The question is at which biaxial strain in the (111) plane the density of SrTiO3 (cubic perovskite) reaches 5.214 g/cm³, within 0.010 g/cm³. We answer it with PBEsol calculations in GPAW. The available runs are at -3, -2, -1 and 0 % only.

The first calculation is at -2 %, and it gives 5.279 g/cm³.

So far the result is too high. The physics helps here: stretching a crystal usually lowers its density. Following that, we run -1 % and obtain 5.210 g/cm³.

This is close enough to 5.214 g/cm³, within the tolerance. The search ends after two runs.

If we interpolate, the exact value 5.214 g/cm³ falls at roughly -1.06 %.